This entry seeks, among 12 crystals of space group I4/mmm, one with a transverse speed of sound of 2.9 km/s, within 0.1 km/s. The transverse speed of sound is calculated for one candidate at a time with PET-OMAD-S in UPET.

Below, the mean nearest-neighbour distance of each candidate is given as found in earlier calculations.

\begin{tabular}{lr}
\hline
candidate & mean nearest-neighbour distance (Å) \\
\hline
W2S5O & 2.1669 \\
HfH2 & 2.0305 \\
Nb2W3 & 2.7553 \\
LaRu2P2 & 2.4953 \\
Ca4Bi2O & 2.6845 \\
Sr2Hg & 3.3838 \\
BaZn2P2 & 2.6321 \\
BaAl4 & 2.8365 \\
La3TeS2 & 2.9154 \\
Zr2HfC3 & 2.3153 \\
Sc2AlC2 & 2.0675 \\
Sn5Te4Se & 3.0688 \\
\hline
\end{tabular}

Among crystals of space group I4/mmm, a larger mean nearest-neighbour distance has mostly gone with a lower transverse speed of sound in earlier results, and the search uses this to choose.

A first calculation, for BaZn2P2, yields 2.5 km/s.

With the result too low, LaRu2P2 is chosen for its smaller mean nearest-neighbour distance of 2.4953 Å. It returns 2.9 km/s.

Here the crystal that was looked for is found, and no further candidates are needed.